We want to find the pressure at which InNi2Sb (P2_1) has a volume per atom of 15.8 Å³, to within 0.1 Å³, using MACE-MPA-0 in MACE. Runs are only possible at the following settings: 0, 3, 6, 9 and 12 GPa.

A first run at 12 GPa comes out at 15.2 Å³. Our current value is too low. Physics points the way here: pressure lowers the volume per atom. Following that, we moved to 9 GPa and obtained 15.5 Å³.

A straight line through the last two runs reaches the target at about 6.0 GPa. The nearest available setting is 6 GPa, and it gives 15.8 Å³. This lies within the tolerance of the target, so the search ends here, after three runs.